# Electron affinity of GeS (Pnma) as a function of number of layers

Calculations with LDA in GPAW are used to find the number of layers that gives GeS (Pnma) an electron affinity of 3.846 eV, with a tolerance of 0.010 eV. Structural relaxation had been carried out beforehand with rev-vdW-DF2. Runs are available at 1, 2, 3 and 5 layers and at no intermediate or further settings.

A first run at 5 layers results in 3.929 eV. The first run used a setting at one end of the available range, and the result was too high. Only settings on one side are therefore left, and 2 layers was run next. It gave 3.750 eV. The target lies between the results at 2 layers and 5 layers, so the next run is at 3 layers, between them. It gives 3.846 eV. This meets the target within the tolerance. The search stops here, with three runs made in total.